We want the biaxial strain in the (001) plane that brings the mean nearest-neighbour distance of ZnGeN2 (Pna2_1) to 1.9297 Å, to within 0.0010 Å. Calculations with PBEsol in GPAW are used to find it. Only the settings 0, +1.5, +3 and +4.5 % can be used for runs.

The search begins with a run at 0 %, which gives 1.9061 Å. The next run uses +3 %. It was chosen because the value so far is too low and because stretching a crystal usually moves its atoms apart. The result is 1.9294 Å. Since this is close enough to 1.9297 Å, within the tolerance, no further runs are needed. The search took two runs in total.